To determine at which biaxial strain in the (100) plane the maximum atomic spin moment of Fe (I4/mmm) comes to 1.31 μB (within 0.01 μB), we performed a series of PBEsol calculations with GPAW 26.7.0. Prior to these calculations, all structures were relaxed with PBE. Runs can be carried out only at -3, -2, -1 and 0 %, with no intermediate settings.

A first calculation at 0 % gives a value of 1.48 μB.

With the first run placed at one end of the range of settings and its result too high, all remaining candidates lie on a single side. Among them, -2 % comes next, and it gives 1.31 μB.

The value is within the tolerance, which ends the search.